# Crystals that contain titanium screened for minimum direct gap

The target is a minimum direct gap of 1.25 eV, within 0.07 eV. The candidates are 11 crystals that contain titanium. They are calculated one after the other with PW91 in VASP.

We start from earlier calculations of the formation energy. The table gives it for every candidate.

```
candidate              formation energy (eV/atom)
ZrTiO4 (P-4m2)                            -3.2061
TiSnPb2O6 (Amm2)                          -1.9534
TiCd2SiO6 (Fm-3m)                         -2.0657
HfTiO4 (P4/nbm)                           -3.3463
HfTiPb2O6 (Pmm2)                          -2.5268
BaTiO3 (Amm2)                             -3.2095
ZrTiPb2O6 (P4mm)                          -2.4948
BaTiCO (P3m1)                             -1.2246
TiNiSn (half-Heusler)                     -0.5422
HfTiPb2O6 (Amm2)                          -2.5402
Ca2TiSiO6 (Fm-3m)                         -3.0889
```

Earlier results for crystals that contain titanium show that a higher formation energy mostly goes with a smaller minimum direct gap. This guides the choice among these candidates.

The first candidate is TiNiSn. Its minimum direct gap comes out at 1.13 eV. Below target. We move to a lower formation energy and calculate BaTiCO, at -1.2246 eV/atom. This gives 1.29 eV. The result matches the target within the tolerance. The search ends with this crystal after two runs.